**Screening of crystals that contain aluminium for elastic constant C11**

Among 12 crystals that contain aluminium, a crystal with an elastic constant C11 of 229.2 GPa within 7.0 GPa is sought. The elastic constant C11 is obtained for one candidate after another from PET-OMAD-S calculations in UPET.

The following table summarises the volume per atom of the candidates, taken from earlier calculations.

| candidate | structure | volume per atom (Å³) |
|---|---|---|
| ZrTaAl2 | P4/mmm | 17.462 |
| Nb6AlAs | Pm-3 | 16.783 |
| YAl2Si2 | P-3m1 | 19.589 |
| Al4Cu11Ag | P-4m2 | 12.306 |
| Al2Au | antifluorite | 18.042 |
| InAlSb2 | P-4m2 | 31.720 |
| AlPt | P2_13 | 14.406 |
| Al3Pt2 | P-3m1 | 15.860 |
| Hf4AlC3 | P6_3/mmc | 14.348 |
| Al2InAs3 | I-4m2 | 24.548 |
| TiTaAl5W | P4/mmm | 15.683 |
| TiAlAg2 | P4mm | 16.109 |

The selection relies on a trend seen in earlier results for crystals that contain aluminium: those with a larger volume per atom mostly have a lower elastic constant C11.

A first calculation, for Nb6AlAs, gives 256.8 GPa. With the result too high, a candidate with a larger volume per atom is selected, namely Al2Au at 18.042 Å³. It yields 133.2 GPa. From a straight line through the previous two results, the target should lie at a volume per atom of about 17.064 Å³. The nearest remaining crystal, ZrTaAl2 at 17.462 Å³, gives 231.3 GPa. This crystal meets the target of 229.2 GPa within the tolerance and is the one sought.